# A hunt through crystals that contain nickel for a given density

We have 11 crystals that contain nickel and want one with a density of 7.76 g/cm³, give or take 0.40 g/cm³. Each candidate gets its own PBEsol+D3(BJ) calculation in GPAW. The search can draw on the mean atomic mass, known for all candidates and listed below.

```
candidate           mean atomic mass (u)
NiPt3 (Cu3Au type)                160.98
AlNi (P4/mmm)                      42.84
TiNi (CsCl type)                   53.28
AlNi (CsCl type)                   42.84
NiSi2 (fluorite)                   38.29
NiO (rock salt)                    37.35
Ni3Si (Cu3Au type)                 51.04
NiPt (P4/mmm)                     126.89
Ni3Pt (Cu3Au type)                 92.79
AlNi3 (Fm-3m)                      50.77
Ni3Ge (Cu3Au type)                 62.18
```

Earlier results for crystals that contain nickel show that those with a higher mean atomic mass mostly have a higher density as well. This trend guides the choice of candidates.

The first candidate is Ni3Ge, and its density comes out at 9.60 g/cm³. Since the value lies above the target, we choose AlNi (CsCl type) for its lower mean atomic mass, 42.84 u. Its result is 6.22 g/cm³. A linear estimate from the last two results points to a mean atomic mass near 51.65 u. The closest candidate left is Ni3Si, at 51.04 u, which yields 8.30 g/cm³. A straight line through the last two results puts the target at a mean atomic mass of about 48.91 u. Of the remaining candidates, AlNi3 comes nearest with 50.77 u, and it gives 7.85 g/cm³. This crystal fits the target, and the search finishes after four runs.